At which biaxial strain in the (0001) plane does the band gap of Al3InAs2P2 (R3m) reach 1.16 eV, within 0.02 eV? We answer this with PBEsol calculations in Quantum ESPRESSO 7.5. Calculations exist for -2.25, -1.5, -0.75 and 0 % and for no other settings.

A first calculation at 0 % returns 1.27 eV. After a first run at the end of the range that came out too high, only one direction is left. -0.75 % gives 1.21 eV. A straight line through the last two points gives about -1.38 %. The nearest available setting is -1.5 %. It yields 1.13 eV. No setting meets the target. -1.5 % and -0.75 % are neighbours, and the target of 1.16 eV lies between their results. Neither is within the tolerance. The closest is -1.5 %, with 1.13 eV. A straight line between the two reaches 1.16 eV at about -1.22 %.